Below, the strain along [010] under uniaxial stress is varied for Sc2GeTe3Se (Imm2) until its transverse strain lies within 0.009 % of 0.082 %. The calculations were done in GPAW with r2SCAN. Results can be looked up for the settings -1.6, -0.8, +0.8 and +1.6 %, but not for any intermediate setting.

The first run, at +0.8 %, gives -0.049 %. We know that a crystal that is stretched in one direction usually shrinks across it. With the value too low, the next run uses -0.8 % and gives 0.054 %. From a linear estimate based on the last two runs, the target should lie at about -1.23 %. Running at -1.6 %, the closest available setting, gives 0.080 %. With this result the target of 0.082 % is met, and the search ends.